The question here is which share of Sb replaced by As brings the mean nearest-neighbour distance of InSb (zinc blende) to 2.69 Å, within 0.01 Å. We answer it with optB88-vdW calculations in SIESTA. Runs are possible at 0, 25, 50, 75 and 100 %, and at no other settings.

A first calculation at 25 % yields 2.79 Å. That lies above the target. To see which way to go, a second run is made at 75 %, and it gives 2.73 Å. The result moved toward the target without reaching it. A run further on, at 100 %, gives 2.69 Å. That is close enough, and the search ends.